Calculations with PBE0@PBE in GPAW are used to search 16 crystals of space group P3m1 that contain selenium for one whose band gap comes to 1.670 eV, allowing a deviation of 0.040 eV, with one candidate calculated at a time. The calculations start from crystal structures that had already been relaxed with PBE+D3(BJ). The mean atomic mass of each candidate is already known and is listed in the table below.

```
candidate    mean atomic mass (u)
WSeS                        98.29
WMoSe2S2                    83.64
Sn3Se2S4                    71.37
GaInSeS                     73.89
Hf4SeS7                     84.78
Ga4Se3S                     68.48
W4Se3S5                     94.38
In2SeS                      85.17
Mo4Se5S3                    72.90
MoTeSe                     100.84
Ga4TeSe3                    80.43
Mo4Se7S                     80.72
Ga7InTe3Se5                 86.28
Ga3InTeSe3                  86.06
Ga4SeS3                     56.76
Mo4Te3Se5                   96.79
```

For crystals of space group P3m1 that contain selenium, earlier results indicate that a higher mean atomic mass mostly comes with a smaller band gap. This relation is used to direct the search.

The first crystal calculated is MoTeSe, which gives 1.432 eV.

This falls short of the target, and the search therefore turns to a crystal with a lower mean atomic mass, namely Mo4Te3Se5 (96.79 u). Its result is 1.455 eV.

A straight line through the last two results puts the target at a mean atomic mass of about 58.93 u. Among the remaining candidates, Ga4SeS3 comes nearest, with 56.76 u, and it gives 2.781 eV.

A linear estimate from the two latest results gives a mean atomic mass of about 90.30 u for the target, and Ga7InTe3Se5, which at 86.28 u comes nearest among the remaining crystals, gives 1.450 eV.

A linear estimate based on the last two results suggests a mean atomic mass of about 81.40 u. Of the remaining crystals, Mo4Se7S (80.72 u) lies nearest to this, and its result is 1.671 eV.

The search therefore ends with this crystal, which matches the target of 1.670 eV after five runs.